**Finding the share of Si replaced by Ge at which CoAgSi2 (Pmc2_1) reaches a target volume per atom**

At which share of Si replaced by Ge does the volume per atom of CoAgSi2 (Pmc2_1) reach 15.17 Å³, within 0.07 Å³? Calculations with PET-OMat-S in UPET 0.3.1 are used to find it. Calculations are limited to 25, 50, 75 and 100 %.

The search begins at 75 %, which gives 15.59 Å³.

The value is too high, and a single point gives no direction. A second run at 100 % gives 16.00 Å³.

From the last two runs, a linear estimate gives roughly 49 %. The closest setting that can be used is 50 %. It yields 15.21 Å³.

That meets the target of 15.17 Å³. Search complete.

The runs are summarized below in the order in which they were performed.

```
share replaced (%)	volume per atom (Å³)
75	15.59
100	16.00
50	15.21
```